### Picking a crystal by its band gap among crystals of space group Pmma that contain oxygen

Out of 13 crystals of space group Pmma that contain oxygen, we want the one with a band gap of 1.710 eV, give or take 0.100 eV. Each candidate gets its own r2SCAN run in the unnamed code.

Each candidate has a known formation energy from earlier calculations. They are listed below.

```
candidate  formation energy (eV/atom)
LaZrNO2                         -2.92
InCu3O2                         -0.46
WMoO6                           -2.11
ZnCdGeO4                        -1.55
ZrTiO4                          -3.49
WTeO6                           -1.53
LuYAl2O6                        -3.59
ReWO6                           -2.02
TiWO4                           -2.58
InAu3O2                         -0.13
SrCaGe2O6                       -2.43
ZnCdPbO4                        -1.27
ZnCdSnO4                        -1.61
```

For crystals of space group Pmma that contain oxygen, a higher formation energy mostly goes with a smaller band gap. That is what earlier results show. So it guides our choice. We start with InAu3O2. Its band gap comes out at 0.000 eV. The value is too low, so we move to a lower formation energy. We take ZnCdPbO4 (-1.27 eV/atom) and get 0.346 eV. That's below the target. We go for a lower formation energy: SrCaGe2O6, with -2.43 eV/atom. Result: 1.305 eV. Linear estimate: a formation energy of about -2.92 eV/atom. Closest remaining: LaZrNO2, at -2.92 eV/atom. Value: 1.742 eV. This crystal fits. The search ends here.